# Setting the lattice parameter b of Pt2SnSe4S2 (single layer) with the share of Se replaced by Te: a worked example

The target is a lattice parameter b of 11.78 Å for Pt2SnSe4S2 (single layer). A deviation of up to 0.03 Å is acceptable. We change the share of Se replaced by Te and calculate with LAK in VASP 6.6.1. Only the following settings can be chosen for a run: 0, 25, 50, 75 and 100 %.

We begin at 75 %. The first run gives 11.61 Å. The target is higher than this. With only one run, the direction is unknown. So we also calculate at 100 %, which yields 11.76 Å. We have hit the target within the tolerance. The search is over.